For Si2GeSn (P3m1), the minimum optical phonon frequency should reach 61.0 cm⁻¹, within 0.6 cm⁻¹. The task is to find the biaxial strain in the (0001) plane at which this happens. Each run is a PET-OMAD-S calculation in UPET 0.3.1. The set of possible settings is -3, -1.5, 0, +1.5 and +3 %, and no others can be run.

The search begins at 0 %. Here the result is 58.3 cm⁻¹. This is too low. One result is not enough to tell which way to change the setting. I therefore tried +1.5 %, which gives 61.0 cm⁻¹. This is within the tolerance. The search is complete.